The question for Pb5Te3SeS (I4mm) is this: at which strain along [001] under uniaxial stress does its minimum direct gap come to 0.86 eV, within 0.01 eV? Calculations with HSE06 in VASP will tell us. Before these calculations were made, the crystal structures had been relaxed with a different method, PBE. In answering this, we are restricted to the settings at which a run can be made, namely -1.6, -0.8, 0 and +1.6 %.

At 0 %, the first calculation gives a value of 0.91 eV. Since the result is too high and one point does not reveal the direction, we try -0.8 % next and obtain 0.88 eV. Fitting a straight line to the last two points, we expect the target at about -1.33 %, so the next run is at -1.6 %, the nearest available setting. It yields 0.86 eV. The result therefore lies close enough to the target of 0.86 eV, and we stop after three runs.

To summarise the procedure, the table lists every run described so far, in the sequence in which it was performed.

```
strain (%)  minimum direct gap (eV)
0                              0.91
-0.8                           0.88
-1.6                           0.86
```